Here we search for the biaxial strain in its plane that gives SnS2 (single layer) a mean nearest-neighbour distance of 2.572 Å, with a tolerance of 0.002 Å, by running r2SCAN calculations in GPAW 26.7.0. Runs are available at 0, +1, +2 and +3 % and at no other settings.

Starting at +2 %, the calculation returns 2.594 Å. Our current value is too high. Because stretching a crystal usually moves its atoms apart, the next run uses +1 %, and the result is 2.583 Å. From a linear estimate through the last two runs we get about 0.0 %, so we run at the nearest available setting, 0 %. It gives 2.573 Å. We are now close enough to the target of 2.572 Å, and the search is complete after three runs.

The table below lists every run described above, in the order in which it was made.

| strain (%) | mean nearest-neighbour distance (Å) |
|---|---|
| 2 | 2.594 |
| 1 | 2.583 |
| 0 | 2.573 |